Task: among 11 crystals of space group Pm that contain nitrogen, find one with a minimum direct gap of 2.0 eV, within 0.1 eV. Each candidate is calculated separately with HSE06@PBE in GPAW 26.7.0. Structures were not relaxed with the method used here but earlier, with PBEsol. For every candidate, the mean atomic mass is already available:

\begin{tabular}{lr}
\hline
candidate & mean atomic mass (u) \\
\hline
Na2PNO6 & 18.70 \\
Rb2PNO6 & 31.19 \\
SiC2N4 & 15.45 \\
K2PNO6 & 21.92 \\
YAlIn2N4 & 50.19 \\
YAl6GaN8 & 27.04 \\
Si5PbN8 & 32.83 \\
Rb2S3N2O3 & 34.31 \\
Cs2PNO6 & 40.68 \\
HfSi2N4 & 41.53 \\
AlGaIn2N4 & 47.80 \\
\hline
\end{tabular}

To pick the next candidate, we use a trend seen in earlier results for crystals of space group Pm that contain nitrogen: a higher mean atomic mass mostly comes with a smaller minimum direct gap. Starting with HfSi2N4, the result is 3.6 eV. With the value above the target, YAlIn2N4 is chosen for its higher mean atomic mass of 50.19 u. It yields 2.0 eV. Here the search ends, since this is the crystal we wanted.